Problem: which of 11 crystals with the wurtzite structure has a width of the top valence band of 1.72 eV, to within 0.09 eV? We calculate the width of the top valence band with r2SCAN in the unnamed code, one candidate at a time. Previous calculations have already given the shortest interatomic distance of all candidates, summarised below.

| candidate | shortest distance (Å) |
|---|---|
| ZnO | 1.97 |
| ZnS | 2.33 |
| CdSe | 2.65 |
| GaN | 1.95 |
| SiGe | 2.40 |
| BeO | 1.64 |
| BP | 1.96 |
| AlN | 1.89 |
| MgSe | 2.57 |
| SiC | 1.88 |
| CdS | 2.54 |

Previous results for crystals with the wurtzite structure indicate that the width of the top valence band is mostly smaller when the shortest interatomic distance is larger. That helps us choose among the candidates. For BeO, the first crystal we calculate, the width of the top valence band is 2.46 eV. That is too high, so the next candidate has a larger shortest interatomic distance: SiC, with 1.88 Å. It gives 4.03 eV. Against the expected trend, SiC takes us further from the target. The shortest interatomic distance alone does not decide the outcome, and we go on. Being above the target, this calls for a candidate with a larger shortest interatomic distance. MgSe, at 2.57 Å, gives 1.37 eV. Fitting a straight line to the last two results points to a shortest interatomic distance of about 2.48 Å. The nearest candidate left is CdS with 2.54 Å, and we find 1.66 eV. That makes it the crystal we set out to find.